We look among 9 crystals of space group I-4m2 that contain phosphorus for one with a bulk modulus of 55 GPa, within 2 GPa. The candidates are calculated one after the other with PET-OMat-S, using UPET.

Earlier calculations give the formation energy for every candidate, as set out in the following table.

```
candidate   formation energy (eV/atom)
AlIn2Sb2P                       -0.136
SrLiGaP2                        -0.782
Ga2InSbP2                       -0.219
Al2Ga2InP5                      -0.452
CeFeIrP2                        -0.947
Al2InSbP2                       -0.298
Al2BAsP2                        -0.254
Al3P2N                          -0.678
Al2InAs2P                       -0.416
```

For crystals of space group I-4m2 that contain phosphorus, previous results indicate that the bulk modulus is mostly lower where the formation energy is higher. The search makes use of this when choosing the next crystal.

1. The search begins with Al2Ga2InP5, for which the calculation gives 75 GPa.
2. Since the value exceeds the target, the next candidate should have a higher formation energy. This is Ga2InSbP2, at -0.219 eV/atom, which yields 56 GPa.

The result fits the target, so this is the crystal in question. In all, two runs were made.